The transverse speed of sound is calculated with r2SCAN in the unnamed plane-wave code for one candidate at a time, until one of 14 crystals that contain nitrogen gives 3.224 km/s within 0.090 km/s.

Known values of the mean atomic mass for all candidates are as follows.

\begin{tabular}{lr}
\hline
candidate & mean atomic mass (u) \\
\hline
GaIn5N6 (Pmm2) & 60.7 \\
TiNb2CN2 (P-6m2) & 45.6 \\
ZrHfN2 (P4/mmm) & 74.4 \\
ScGa2N3 (Imm2) & 37.7 \\
ZrHfTi2N4 (I-4m2) & 52.7 \\
Sc5InN6 (P2/m) & 35.3 \\
Zr4CN3 (Pm-3m) & 52.4 \\
ScGa5N6 (R3) & 39.8 \\
TaSeN (P4/nmm) & 91.3 \\
MgSnN2 (P3m1) & 42.8 \\
Ta2WN3 (P-6) & 98.0 \\
Sc2AlInN4 (Pmmm) & 36.0 \\
Y3CdN (Pm-3m) & 78.6 \\
Hf3InN4 (Pm-3m) & 88.3 \\
\hline
\end{tabular}

Among crystals that contain nitrogen, a higher mean atomic mass has mostly been found together with a lower transverse speed of sound in earlier calculations, and the search is guided accordingly.

First, Sc5InN6 is calculated. Its transverse speed of sound is 5.432 km/s. Too high. A higher mean atomic mass is chosen next, that of Hf3InN4 (88.3 u), which yields 3.172 km/s. With two runs made in total, this crystal is identified as the one sought.